# Searching crystals of space group P4/mmm for a crystal with a given net spin moment per atom

Among 11 crystals of space group P4/mmm, the search looks for one with a net spin moment per atom of 1.8 μB, within 0.1 μB. Each candidate is calculated separately with r2SCAN+SOC in VASP. The crystal structures were relaxed beforehand with a different method, r2SCAN. The table below collects the density of states near the Fermi level of all candidates, as obtained in earlier calculations.

| candidate | DOS within 0.2 eV of the Fermi level (states/eV per atom) |
|---|---|
| MgTiPt2 | 0.39 |
| NiPt | 1.03 |
| MnAl2 | 0.45 |
| MnIn2 | 0.51 |
| MnGa2 | 0.40 |
| FeNi | 0.64 |
| FeNiPt2 | 0.61 |
| CaNiO2 | 0.48 |
| SrCaRu2O6 | 0.23 |
| Sr2TaFeO6 | 0.14 |
| Mn2AlCo4Ge | 0.44 |

The choice of candidate follows a trend from earlier results for crystals of space group P4/mmm: where the density of states near the Fermi level is higher, the net spin moment per atom is mostly larger as well.

The first candidate is Mn2AlCo4Ge, with a net spin moment per atom of 1.1 μB. To raise the result, the search moves to a higher density of states near the Fermi level, choosing FeNi (0.64 states/eV per atom). Its result is 1.8 μB. This crystal is the one that was looked for, and the search ends after two runs.